Among 8 films that contain gold, a crystal with a maximum atomic spin moment of 3.862 μB, within 0.100 μB, was sought. Candidates were calculated one after another using PBE in GPAW. These calculations started from structures that had already been relaxed with PBEsol. For each candidate, density of states near the Fermi level was available from earlier calculations and is shown here.

| candidate | crystal structure | film | DOS within 0.2 eV of the Fermi level (states/eV per atom) |
|---|---|---|---|
| MnAu2(001) | I4/mmm | 8.6 Å | 0.556 |
| Ni3AuPd2(100) | – | 13 Å, Au at the surface | 1.375 |
| Fe6AuPt(111) | – | 8 Å, Au at the surface | 1.092 |
| CoAu3Pd(100) | – | 8 Å, Co at the surface | 0.832 |
| Mn2AlAu(110) | Pmmm | 6.7 Å | 0.858 |
| Ni2AuPt(110) | – | 8 Å, Au at the surface | 1.392 |
| Ni2AgAu(110) | – | 8 Å, Au at the surface | 1.401 |
| Ni2Au3(111) | – | 12 Å, Ni at the surface | 1.435 |

Earlier results for films that contain gold showed that those with a higher density of states near the Fermi level mostly had a smaller maximum atomic spin moment. This guided the choice of candidates.

The search began with Ni2AuPt(110), whose maximum atomic spin moment came out as 0.709 μB. Being too low, the value called for a crystal with a lower density of states near the Fermi level. MnAu2(001), at 0.556 states/eV per atom, was chosen and gave 3.916 μB. With a result within the tolerance around the target of 3.862 μB, this crystal was taken as the match after two runs.